We sought the pressure at which the mean nearest-neighbour distance of Rh2S3 (R-3c) reaches 2.3577 Å, within 0.0020 Å, using MACE-MPA-0 calculations in MACE. Runs can be performed at 0, 1.5, 3 and 6 GPa, and at no other setting.

A first calculation at 0 GPa yielded 2.3796 Å. So far the result is too high. It is known that pressure usually brings the atoms closer together. The search therefore moves to 1.5 GPa. There the value is 2.3676 Å. A straight line through the last two runs reaches the target at about 2.7 GPa. The nearest available setting is 3 GPa, which gave 2.3563 Å. This meets the tolerance. In total, the search required three runs.